Search over the share of Hg replaced by Mg for a target volume per atom in ZnHgS2 (R3m)

We determine the share of Hg replaced by Mg at which the volume per atom of ZnHgS2 (R3m) reaches 21.11 Å³ within 0.06 Å³, using PET-OMAD-S calculations in UPET. Calculations are available only at the following settings: 0, 25, 50, 75 and 100 %.

The first setting, 0 %, yields 22.10 Å³.

With the first result, obtained at the end of the range, exceeding the target, the remaining candidates all lie on one side. 25 % follows and yields 21.75 Å³.

Taking the last two results as linear gives about 71 % for the target. The nearest available setting is 75 %, with 21.13 Å³.

This lies within the tolerance, and the search ends.